The target here is a volume per atom of 15.99 Å³ for Mn2ZnAu (P4/mmm), accepted within 0.01 Å³. Runs at different values of the strain along [110] under uniaxial stress are calculated with SevenNet-0 in SevenNet until one meets it. Runs are available only at the following settings: 0, +0.75, +1.5 and +2.25 %.

At 0 %, the first calculation gives 15.79 Å³. A result that is too low can be corrected with a known relation, namely that stretching a crystal usually gives it more volume. Following it, the search continues at +1.5 %, which gives 15.92 Å³. A linear estimate from the last two results places the target near +2.31 %. The next run is therefore at +2.25 %, the closest setting available, and it gives 15.99 Å³. The search is complete after three runs, because this value is within the tolerance.